# Determination of the strain along [0001] under uniaxial stress that yields a prescribed volume per atom in KBe2BO3F2 (R-3c)

The strain along [0001] under uniaxial stress at which the volume per atom of KBe2BO3F2 (R-3c) reaches 12.615 Å³, within 0.020 Å³, is sought here by calculations with PET-OMat-S in UPET. The settings considered here are restricted to -1.2, 0, +1.2 and +2.4 %.

At 0 %, a value of 12.475 Å³ is obtained. It is known that stretching a crystal usually gives it more volume. With the current value too low, the calculation was therefore repeated at +1.2 %, which yielded 12.603 Å³. The search ends at +1.2 %, which gives 12.603 Å³ and satisfies the target, after two runs.